For CdAg (CsCl type), the pressure giving a density of 10.21 g/cm³ within 0.03 g/cm³ is sought through PBEsol calculations in the unnamed code. Runs are available at 0, 1.5, 3 and 6 GPa and at no intermediate values.

A first calculation at 0 GPa returns 10.12 g/cm³. Physical reasoning sets the next step: pressure raises the density. As the value is too low, the search continues at 3 GPa and obtains 10.41 g/cm³. Linear estimation from the last two points suggests about 0.9 GPa, so 1.5 GPa is run next, yielding 10.27 g/cm³. For the target of 10.21 g/cm³, the two neighbouring settings 0 GPa and 1.5 GPa give results on either side, both outside the tolerance. Closest among them is 1.5 GPa, with 10.27 g/cm³. Drawing a straight line between the two results gives about 0.9 GPa.